### Setting the share of Se replaced by Te to obtain a given band gap for BeSe (zinc blende)

Using PBEsol in GPAW, we determine the share of Se replaced by Te at which BeSe (zinc blende) attains a band gap of 3.12 eV, to within 0.03 eV. A relaxation with LDA provides the crystal structures used here. We compute this quantity only at 0, 16.7, 50, 83.3 and 100 %.

A first calculation at 100 % gives 2.96 eV.
The search starts at one end of the range, where the value turns out too low. The remaining settings all lie on one side, and the run with 83.3 % returns 3.12 eV.
The result meets the tolerance, and no further runs are needed.